Among 10 films with (110) faces that contain hafnium, we look for a density of states near the Fermi level of 1.363 states/eV per atom within 0.030 states/eV per atom, computing each candidate with PBEsol in GPAW.

Earlier calculations give the mean nearest-neighbour distance for every candidate, as the following table shows.

```
candidate        crystal structure                     film  mean nearest-neighbour distance (Å)
HfCu(110)                CsCl type                   11.3 Å                                 2.70
SrHf5(110)                    P2/m                    8.3 Å                                 2.95
HfCo(110)                CsCl type                    8.8 Å                                 2.58
HfOs(110)                CsCl type                   11.4 Å                                 2.74
HfAlRu2(110)                     –   9 Å, Al at the surface                                 2.62
Hf4CdAu(110)                     –   9 Å, Cd at the surface                                 2.87
Li2Hf3Ru5(110)                   –  11 Å, Li at the surface                                 2.66
ZrHfZn(110)                      –   9 Å, Zn at the surface                                 2.81
Zr2Hf2ZnAg(110)                  –   9 Å, Ag at the surface                                 2.84
HfRu(110)                CsCl type                    9.1 Å                                 2.71
```

Earlier results for films with (110) faces that contain hafnium show that those with a larger mean nearest-neighbour distance mostly have a higher density of states near the Fermi level. This guides the choice of the next candidate.

1. Candidate one is Hf4CdAu(110), which yields 1.258 states/eV per atom.
2. To raise the result, we pick SrHf5(110), whose mean nearest-neighbour distance is larger at 2.95 Å. The calculation gives 1.372 states/eV per atom.

That is within the tolerance, so the search has found its crystal.